For Ga2O3 (R-3c), the share of Ga replaced by Al is varied until the lattice parameter c reaches 12.9240 Å within 0.0200 Å. Each run is an LDA calculation in VASP. No values are stored for settings other than 0, 25, 50, 75 and 100 %.

The first run, at 25 %, gives 13.2201 Å.

This is too high, and one run does not show which way to go, so a second run follows at 75 %. It gives 13.0143 Å.

The last two runs, joined by a straight line, point to about 97 %. The nearest setting available is 100 %, and it gives 12.9147 Å.

With the target of 12.9240 Å met within the tolerance, the search ends.

In the order in which they were made, the runs described above are as follows.

| share replaced (%) | c (Å) |
|---|---|
| 25 | 13.2201 |
| 75 | 13.0143 |
| 100 | 12.9147 |